This section records a search among 8 films that contain gallium for one with an electron affinity of 4.11 eV, with a tolerance of 0.07 eV. Candidates are calculated one after another with PBE using VASP. For each candidate, the band gap is already known from previous calculations and is tabulated below.

```json
[
  {"candidate": "AlGa2SbAs2(010)", "crystal structure": "Imm2", "film": "12.5 Å", "band gap (eV)": 0.6},
  {"candidate": "Al2Ga2InAs5(11-20)", "crystal structure": "R3m", "film": "4.1 Å", "band gap (eV)": 1.7},
  {"candidate": "LiGaSe2(11-20)", "crystal structure": "–", "film": "8 Å, Se at the surface", "band gap (eV)": 1.3},
  {"candidate": "BaCaGa4P4(11-20)", "crystal structure": "P-3m1", "film": "3.9 Å", "band gap (eV)": 0.7},
  {"candidate": "YAlGaN3(100)", "crystal structure": "P2_1", "film": "15.3 Å", "band gap (eV)": 2.0},
  {"candidate": "GaIn4As5(100)", "crystal structure": "Imm2", "film": "6.5 Å", "band gap (eV)": 0.5},
  {"candidate": "Al2GaAsP2(010)", "crystal structure": "Imm2", "film": "3.9 Å", "band gap (eV)": 1.9},
  {"candidate": "Ga5Sb3As2(110)", "crystal structure": "–", "film": "11 Å, As at the surface", "band gap (eV)": 0.3}
]
```

The choice is guided by earlier results for films that contain gallium: within that group, those with a larger band gap mostly show a smaller electron affinity. The search starts with YAlGaN3(100), which gives 1.82 eV. That falls short, so the next candidate is Ga5Sb3As2(110), with a smaller band gap of 0.3 eV. The calculation gives 4.28 eV. Joining the last two results by a straight line gives a band gap of about 0.4 eV for the target. GaIn4As5(100), with 0.5 eV, is the closest of those remaining and gives 4.40 eV. With GaIn4As5(100) the result moves the wrong way, so the band gap is only a rough guide. The search continues from here. Since the result exceeds the target, AlGa2SbAs2(010) is chosen next for its larger band gap of 0.6 eV. Its value is 4.07 eV. The search therefore ends here, after four runs, with this crystal as the answer.